This search looked for the strain along [0001] under uniaxial stress that gave Al3GaO6 (R3) a minimum direct gap of 4.568 eV, within 0.004 eV. The minimum direct gap was calculated with PBE, using VASP. Runs were possible only at the settings -3, -2, -1 and 0 %, so the calculations were limited to these values.

I started at −3 %, which gave 4.522 eV. Since the first run had been at the end of the available settings and its value was too low, the remaining candidates all lay on one side. Running −1 % next gave 4.599 eV. A straight line through the last two runs reached the target at about −1.8 %. The nearest available setting was −2 %, which gave 4.566 eV. With 4.566 eV at −2 %, the target was met after three runs.